Among 16 crystals that contain chromium, one with a formation energy of -1.10 eV/atom (tolerance 0.08 eV/atom) is sought. Candidates are calculated one after the other with PBEsol in VASP.

The table below gives the mean nearest-neighbour distance of the candidates, as obtained in earlier calculations.

```
candidate             mean nearest-neighbour distance (Å)
Zn2CrAu (P4/mmm)                                    2.662
KCrSbAsS7 (P1)                                      2.359
CrWO6 (P4cc)                                        1.730
CrFeCu4Ge2 (R-3m)                                   2.509
ZrTi2CrC4 (C2/m)                                    2.134
KCrSe2 (R3m)                                        2.707
Li2Cr2CS (P4mm)                                     2.163
CrMo2N3 (R-3)                                       2.070
Mg4Cr4P4BrCl3 (Imm2)                                2.410
CrMoO6 (P4cc)                                       1.713
CrMoC2 (R-3m)                                       2.082
ZrCrCN (Cm)                                         2.136
KCrAs2O7 (C2)                                       1.818
Cr2Tl (I4/mmm)                                      2.536
TiCr2 (P6_3/mmc)                                    2.501
CrCoRuSi (F-43m)                                    2.481
```

Earlier results for crystals that contain chromium show that those with a larger mean nearest-neighbour distance mostly have a higher formation energy. This guides the choice of the next candidate.

For CrCoRuSi, the first crystal calculated, the result is -0.33 eV/atom. To bring the value down, we go to a smaller mean nearest-neighbour distance. The candidate ZrTi2CrC4, at 2.134 Å, gives -0.57 eV/atom. That is above the target, so we choose CrWO6, whose mean nearest-neighbour distance of 1.730 Å is smaller. It gives -1.84 eV/atom. From a linear estimate through the last two results, the target lies near a mean nearest-neighbour distance of 1.965 Å. The closest remaining candidate is CrMo2N3, at 2.070 Å, which gives -0.64 eV/atom. The result lies above the target. We therefore move to a smaller mean nearest-neighbour distance and calculate KCrAs2O7 (1.818 Å), which yields -1.53 eV/atom. The search was stopped after five runs. Its rule, together with the values obtained, points to a mean nearest-neighbour distance somewhere between 1.818 Å and 2.070 Å, and no untried candidate lies there. The closest result was the one for KCrAs2O7, which gave -1.53 eV/atom.